**Strain along [100] under uniaxial stress required for a target volume per atom in Ga2In3P5 (I-4m2)**

For Ga2In3P5 (I-4m2), the strain along [100] under uniaxial stress is varied until the volume per atom is within 0.03 Å³ of 23.88 Å³. The runs use PBE in VASP 6.6.1. The available settings are limited to -2.4, -1.2, 0, +1.2 and +2.4 %.

The first run, at 0 %, gives 24.12 Å³. So far the result is too high. It is known that stretching a crystal usually gives it more volume. This points to -2.4 % as the next setting, and it gives 23.81 Å³.

Since the results at -2.4 % and 0 % bracket the target, -1.2 % is chosen next and gives 23.97 Å³. Between -2.4 % and -1.2 % no further setting is available, and the target of 23.88 Å³ falls between their results. Neither is close enough. -2.4 % comes nearest with 23.81 Å³. A linear estimate puts the target at roughly -1.9 %.